Looking for a target work function among films that contain silicon

Which of these 11 films that contain silicon has a work function of 4.93 eV, within 0.04 eV? We'll check them one by one, using PBE in VASP 6.6.1.

The table below shows the mean nearest-neighbour distance for each candidate. We have these from earlier calculations.

| candidate | crystal structure | film | mean nearest-neighbour distance (Å) |
|---|---|---|---|
| CoIrSiGe(100) | P2_1 | 9.3 Å | 2.33 |
| TiVSi4(001) | P2/c | 6.1 Å | 2.45 |
| W2MoSi6(110) | Fmmm | 3.9 Å | 2.39 |
| CoNiSi2(110) | Pmm2 | 6.6 Å | 2.31 |
| CoSi(110) | CsCl type | 11.8 Å | 2.35 |
| PtIrSi2(010) | P2_1/m | 7.2 Å | 2.36 |
| TiPtSi2(100) | Pmn2_1 | 6.1 Å | 2.51 |
| HfPtSi2(010) | Pmc2_1 | 6.8 Å | 2.52 |
| SrAg2Si2(100) | I4/mmm | 8.8 Å | 2.62 |
| CoRuSi2(110) | P4/mmm | 4.1 Å | 2.39 |
| TiNbSi4(010) | Amm2 | 5.3 Å | 2.50 |

We look at earlier results for films that contain silicon. Those with a larger mean nearest-neighbour distance mostly show a smaller work function. So we choose with that in mind.

The first run is SrAg2Si2(100), and it gives 3.81 eV. That's below the target. We go for a smaller mean nearest-neighbour distance: W2MoSi6(110), with 2.39 Å. Result: 4.89 eV. That is close enough to 4.93 eV. We are done after two runs.